## Finding the biaxial strain in the (0001) plane that gives CdI2 (P-3m1) a chosen maximum zone-centre phonon frequency without LO shift

The task is to find the biaxial strain in the (0001) plane that brings the maximum zone-centre phonon frequency without LO shift of CdI2 (P-3m1) to 141.0 cm⁻¹, within 1.0 cm⁻¹. Each run is a PBE+D3(BJ) calculation in Quantum ESPRESSO 7.5. Runs are available only at -3, -1.5, 0, +1.5 and +3 %.

At 0 %, the first run yields 146.1 cm⁻¹. Too high so far. We cannot yet tell which way to move. The second run, at +1.5 %, yields 140.8 cm⁻¹. That result is close enough to the target of 141.0 cm⁻¹. The search stops here. Interpolation gives about +1.44 % as the setting for exactly 141.0 cm⁻¹.